# Screening crystals that contain indium by transverse speed of sound

This part records a search among 8 crystals that contain indium for a transverse speed of sound of 2.43 km/s, within 0.02 km/s. Each candidate was calculated on its own with PBE+D4 in CP2K.

For reference, this table shows the mean nearest-neighbour distance of each candidate from earlier calculations.

```
candidate          mean nearest-neighbour distance (Å)
NaCaIn3P4 (P-43m)                                2.655
In2PN (Pmc2_1)                                   2.286
In3SbP2 (P3m1)                                   2.602
In3AsP2 (Imm2)                                   2.572
InN (zinc blende)                                2.179
InP (zinc blende)                                2.558
In3SbAsP (Cm)                                    2.624
In3AsP2 (I-4m2)                                  2.580
```

Among crystals that contain indium, the earlier calculations mostly pair a larger mean nearest-neighbour distance with a lower transverse speed of sound. I applied this rule only to crystals that contain indium when choosing the next candidate.

1. I calculated NaCaIn3P4 first. The result was 2.20 km/s.
2. Since the result was too low, the next candidate needed a smaller mean nearest-neighbour distance. I chose InP, with 2.558 Å, and got 2.57 km/s.
3. A straight line through the last two results puts the target at a mean nearest-neighbour distance of about 2.595 Å. Of the candidates left, In3SbP2 comes nearest with 2.602 Å, and it gave 2.19 km/s.
4. The last two results place the target at a mean nearest-neighbour distance of about 2.574 Å on a straight line. Nearest among the remaining crystals is In3AsP2 (Imm2) (2.572 Å), which gave 2.42 km/s.

That matches the target of 2.43 km/s within the tolerance, which makes this crystal the one sought. The search took four runs.